Among 15 crystals of space group P4mm, which one has a density of 5.597 g/cm³, within 0.300 g/cm³? We calculate the density one candidate at a time with PBE in the unnamed plane-wave code.

We already know the mean atomic mass of all the candidates:

<table>
<tr><th>candidate</th><th>mean atomic mass (u)</th></tr>
<tr><td>Ga2GeTeSe</td><td>84</td></tr>
<tr><td>KCl</td><td>37</td></tr>
<tr><td>SiTeS</td><td>63</td></tr>
<tr><td>SrNiPt3</td><td>146</td></tr>
<tr><td>Sn4AsSe</td><td>105</td></tr>
<tr><td>RuBrF2</td><td>55</td></tr>
<tr><td>In3Se</td><td>106</td></tr>
<tr><td>ScGa5S</td><td>61</td></tr>
<tr><td>AlH6</td><td>5</td></tr>
<tr><td>K2AlRu4</td><td>73</td></tr>
<tr><td>GaAs3</td><td>74</td></tr>
<tr><td>Bi3H8</td><td>58</td></tr>
<tr><td>OsWP3</td><td>93</td></tr>
<tr><td>CsVCoN3</td><td>47</td></tr>
<tr><td>Sc2AlP3</td><td>35</td></tr>
</table>

For crystals of space group P4mm, earlier results show that the mean atomic mass and the density mostly rise together, with a higher mean atomic mass going along with a higher density, and that guides the search. The first calculation is for Bi3H8, and the result is 4.169 g/cm³. We're below the target, so we pick GaAs3, whose mean atomic mass of 74 u is higher. That gives 5.952 g/cm³. The linear estimate from the last two results is a mean atomic mass of about 71 u. Of those left, K2AlRu4 is nearest, with 73 u, and it comes out at 5.339 g/cm³. With that result, close to 5.597 g/cm³, this crystal is the one the search was looking for.